## Choosing among crystals that contain scandium by formation energy

Which crystal has a formation energy of -1.336 eV/atom, within 0.100 eV/atom? There are 13 crystals that contain scandium to choose from. We calculate the formation energy for one at a time, with PBE in VASP 6.6.1. Start with what is known. Earlier calculations give the following mean nearest-neighbour distances for the candidates.

| candidate | structure | mean nearest-neighbour distance (Å) |
|---|---|---|
| Sc3AlInN5 | C2/m | 2.1766 |
| ScCu2 | I4_1/amd | 2.7010 |
| Sc2Nb2AgAu | Cm | 2.9619 |
| Ca2ScAuO4 | P4/mmm | 2.2313 |
| YScO3 | R3c | 2.1117 |
| Sc2AlInN4 | C2/m | 2.1760 |
| Sc2SiSnO7 | Cm | 1.8360 |
| Sc3GaO6 | R3 | 2.0285 |
| Y2Sc3AlN6 | C2 | 2.1807 |
| BaSc2Si2 | P4mm | 2.7873 |
| Sc4AlN5 | R-3m | 2.2103 |
| ScGa2BP4 | Pm | 2.2100 |
| Sc4Se3N | Pm-3m | 2.6424 |

Earlier results for crystals that contain scandium show that those with a larger mean nearest-neighbour distance mostly have a higher formation energy. We use this to choose the next candidate. The search begins with BaSc2Si2, which gives -0.352 eV/atom. The result lies above the target. So we turn to Sc4Se3N, which has a smaller mean nearest-neighbour distance of 2.6424 Å. Its value is -1.341 eV/atom. This matches the target of -1.336 eV/atom, so this crystal is the answer.